The question was which of 13 crystals of space group P3 had a formation energy of −2.6782 eV/atom, within 0.0900 eV/atom. The formation energy was calculated for one candidate at a time with r2SCAN in VASP 6.6.1. The table below lists the mean nearest-neighbour distance of the candidates, as obtained in earlier calculations.

| candidate | mean nearest-neighbour distance (Å) |
|---|---|
| Ta3Nb3C2N | 2.170 |
| ScGaIn4N6 | 2.062 |
| Zr2HfW3N6 | 2.098 |
| Si2GeSnS8 | 2.150 |
| AlGaIn4N6 | 2.006 |
| Sc3Al3Ga2In3BN12 | 1.908 |
| ZnSiCl6 | 2.203 |
| HfSi2PbO8 | 1.678 |
| Si3GeO8 | 1.618 |
| Ta2WN3 | 2.064 |
| Ta4NbVN6 | 2.071 |
| Si2GePbO8 | 1.659 |
| Si3SnO8 | 1.635 |

Among crystals of space group P3, earlier results had shown that a larger mean nearest-neighbour distance was mostly accompanied by a higher formation energy. I used this to choose the next candidate.

1. For the first candidate, ZnSiCl6, the calculation gave a formation energy of −1.0990 eV/atom.
2. To bring the value down, the search moved to a smaller mean nearest-neighbour distance: HfSi2PbO8, with 1.678 Å, gave −2.5220 eV/atom.
3. A straight line through the last two results placed the target at a mean nearest-neighbour distance of about 1.620 Å. Of the remaining candidates, Si3GeO8 came nearest, with 1.618 Å, and gave −2.7116 eV/atom.

This was the crystal that had been sought, and the search ended there.